We determine the pressure for which the minimum optical phonon frequency of HfNiSi (half-Heusler) comes to 237 cm⁻¹, within 1 cm⁻¹, by a sequence of calculations with PBE in CP2K. At settings other than 0, 2, 4 and 8 GPa, no runs could be done.

The search begins at 2 GPa, where the result is 242 cm⁻¹. The result exceeds the target, and one run alone does not show which way the setting should change. A second run at 8 GPa gives 256 cm⁻¹. A straight line fitted through the two latest points meets the target near -0.1 GPa. The closest setting available, 0 GPa, yields 237 cm⁻¹. This result is close enough to the target of 237 cm⁻¹, so the search stops here, after three runs in total.